Matching a set value of electron affinity in a screen of films that contain oxygen

The search concerned 8 films that contain oxygen. An electron affinity of 7.93 eV, with a tolerance of 0.10 eV, was to be found, and the candidates were calculated one at a time at the PBE+D4 level with CP2K 2026.2. Structural relaxation had been performed with PBE before the calculations reported here. Values of band gap from earlier calculations are collected below for all candidates.

| candidate | crystal structure | film | band gap (eV) |
|---|---|---|---|
| NaAuO2(100) | C2/m | 6.0 Å | 1.1 |
| MgO(001) | rock salt | 12.8 Å | 3.7 |
| AlHO2(110) | Pnma | 4.1 Å | 4.0 |
| LuInO3(100) | C2/m | 17.5 Å | 1.9 |
| TeO3(11-20) | R-3c | 5.1 Å | 0.8 |
| Ga2O3(100) | C2/m | 12.1 Å | 2.0 |
| BaO(110) | rock salt | 7.9 Å | 1.7 |
| BiSbO4(010) | Cmmm | 7.4 Å | 1.6 |

For films that contain oxygen, it was found earlier that the electron affinity is mostly smaller where the band gap is larger. This trend is used in selecting candidates.

The first candidate was AlHO2(110), for which an electron affinity of 2.60 eV was obtained.

A result below the target was obtained, so NaAuO2(100) was selected, having a smaller band gap of 1.1 eV. The calculation gave 4.64 eV.

The value falls short of the target. Accordingly, TeO3(11-20), whose band gap is smaller at 0.8 eV, was calculated next and yielded 7.95 eV.

The target of 7.93 eV is thus met within the tolerance, and the search is concluded after three runs.